**Screening crystals of space group I-4m2 for a chosen density**

Which of 11 crystals of space group I-4m2 has a density of 2.757 g/cm³, within 0.100 g/cm³? The density is calculated with PET-MAD-S 1.6 in UPET 0.3.1, one candidate at a time. For all candidates the mean atomic mass is known beforehand:

<table>
<tr><th>candidate</th><th>mean atomic mass (u)</th></tr>
<tr><td>GeSb2S4</td><td>63.5</td></tr>
<tr><td>MgGaIn</td><td>69.6</td></tr>
<tr><td>GaGeSbTe4</td><td>110.6</td></tr>
<tr><td>Mg2Hg3Te5</td><td>128.8</td></tr>
<tr><td>Al3As2P</td><td>43.6</td></tr>
<tr><td>YSc2GaN4</td><td>38.1</td></tr>
<tr><td>MgCuNCl</td><td>34.3</td></tr>
<tr><td>GaGeBiS4</td><td>68.5</td></tr>
<tr><td>AlB2P3</td><td>23.6</td></tr>
<tr><td>Sn4Pb</td><td>136.4</td></tr>
<tr><td>TlAuSe2</td><td>139.8</td></tr>
</table>

For crystals of space group I-4m2, earlier results link a higher mean atomic mass to a higher density in most cases, which guides the choice of candidate. The first candidate is TlAuSe2, with a density of 9.081 g/cm³. This is above the target. A candidate with a lower mean atomic mass should help, and AlB2P3 has one, at 23.6 u. Its result is 2.749 g/cm³. Being close enough to 2.757 g/cm³, this crystal ends the search.